## How the thickness of a film with (11-20) faces sets the ionisation energy of AlGaIn2Sb4 (R3m)

Suppose we need the ionisation energy of AlGaIn2Sb4 (R3m) to be 4.688 eV, to within 0.010 eV. At which thickness of a film with (11-20) faces does that happen? Calculations with PBE in Quantum ESPRESSO can tell us. For this question, the allowed settings are 4.6, 6.8, 9.1 and 11.4 Å. A run at any other setting is not possible.

Our first try is at 4.6 Å, and it gives 4.897 eV. At this point the search has one direction open: the first run used an end setting and its value was too high. So 6.8 Å is next, and it gives 4.691 eV. Here the result matches the target of 4.688 eV within the tolerance, and the search ends.